## Search for the share of Ge replaced by Sn that sets the mean nearest-neighbour distance of GeSb2Te4 (single layer)

The aim is to find the share of Ge replaced by Sn at which GeSb2Te4 (single layer) has a mean nearest-neighbour distance of 3.0078 Å, within 0.0040 Å. The mean nearest-neighbour distance is calculated with PET-OMat-S in UPET 0.3.1. The available settings are limited to 0, 33.3, 66.7 and 100 %.

The search begins at 66.7 %, with a result of 3.0396 Å. This lies above the target, and the direction is not yet known. The second run, at 100 %, gives 3.0809 Å. The last two runs, joined by a straight line, point to about 41 %. At 33.3 %, the nearest available setting, the result is 3.0231 Å. Drawing a straight line through the last two results gives about 16 % for the target. We use 0 %, the nearest available setting, and obtain 3.0078 Å. This run is within the tolerance, and the search concludes after four runs.